Here the goal is a shear modulus of 59.7 GPa for Si (diamond), within 0.4 GPa, and the setting to vary is share of Si replaced by Ge. All runs use PET-OMat-S in UPET 0.3.1. Runs were only possible at 0, 12.5, 50, 87.5 and 100 %, so the answer is limited to those points.

I began at 12.5 % and got 58.9 GPa.

Since the value is too low and a single point gives no direction, I tried 0 % next, which gives 59.8 GPa. That is within tolerance of the target, so the search stops here.